We look for the biaxial strain in the (0001) plane that brings the density of Ga (R-3m) to 5.37 g/cm³, with a tolerance of 0.01 g/cm³, using PBEsol calculations in GPAW. The runs are restricted to -2.25, -1.5, -0.75 and 0 %, and no other settings can be used.

Starting at -2.25 %, we obtain 5.45 g/cm³. Our value is too high. It is known that stretching a crystal usually lowers its density, so the search continues with -0.75 %. This gives 5.33 g/cm³. A linear estimate from the last two runs puts the target at about -1.25 %. The nearest setting we can use is -1.5 %, giving 5.39 g/cm³. The target of 5.37 g/cm³ lies between the results for -1.5 % and -0.75 %, which are neighbouring settings, but neither result falls within the tolerance. The closer of the two is -1.5 %, with 5.39 g/cm³. A straight line between the two results would reach the target at about -1.25 %.

For reference, all of the runs are collected in the following table in the order they were made.

<table>
<tr><th>strain (%)</th><th>density (g/cm³)</th></tr>
<tr><td>-2.25</td><td>5.45</td></tr>
<tr><td>-0.75</td><td>5.33</td></tr>
<tr><td>-1.5</td><td>5.39</td></tr>
</table>